### Identification of a crystal with a given density of states near the Fermi level among sheets that contain iron

The aim was to identify, among 16 sheets that contain iron, a crystal whose density of states near the Fermi level equals 0.944 states/eV per atom to within 0.020 states/eV per atom. Calculations at the rev-vdW-DF2 level were run with VASP for one candidate at a time. For each candidate, the mean nearest-neighbour distance was determined in earlier calculations. These values are listed in the following table.

```
candidate                  form  mean nearest-neighbour distance (Å)
Fe2TeSe                2 layers                                2.432
FeCuI4                 2 layers                                2.731
CdFeCl4            single layer                                2.506
FeS                single layer                                2.166
FeCoPBr                3 layers                                2.208
Fe2AsI                 3 layers                                2.482
VFeBr6                 2 layers                                2.512
LiFeI4                 2 layers                                2.770
FeBiSbTe4              2 layers                                2.931
FeCl2      parallel, Cl over Cl                                2.449
Fe2PCl                 3 layers                                2.317
FeC2S2N2           single layer                                1.424
NbFeSe2O2              2 layers                                2.136
MnFeCl4            single layer                                2.479
Fe2PBr                 3 layers                                2.346
FeTe                   4 layers                                2.561
```

For sheets that contain iron, it was found earlier that the density of states near the Fermi level is mostly higher where the mean nearest-neighbour distance is larger. This trend is used in selecting candidates.

The search was started with FeC2S2N2. Its density of states near the Fermi level was found to be 0.443 states/eV per atom. Since the last result was too low, a candidate with a larger mean nearest-neighbour distance was taken. For NbFeSe2O2 (2.136 Å), 0.602 states/eV per atom was obtained. The value falls short of the target. Accordingly, FeTe, whose mean nearest-neighbour distance is larger at 2.561 Å, was calculated next and yielded 0.692 states/eV per atom. A result below the target was obtained, so LiFeI4 was selected, having a larger mean nearest-neighbour distance of 2.770 Å. The calculation gave 0.944 states/eV per atom. This crystal meets the tolerance and is recorded as the result of the search, which required four runs.